**Dependence of the Fermi velocity of Mo (bcc) on the pressure**

For Mo (bcc), the pressure is varied until the calculated Fermi velocity equals 8.378 ×10⁵ m/s within 0.030 ×10⁵ m/s. All runs use PBE+rVV10L in VASP 6.6.1. Calculations are available only at the settings 0, 5, 10 and 20 GPa.

The search begins at 10 GPa, where the result is 8.148 ×10⁵ m/s. This is too low. A single run does not show which way the setting should move, so a second run is made at 0 GPa. It gives 7.877 ×10⁵ m/s. A straight line through the last two runs reaches the target at about 18.5 GPa. The nearest available setting is 20 GPa, which gives 8.385 ×10⁵ m/s. The result falls within the tolerance, which ends the search after three runs.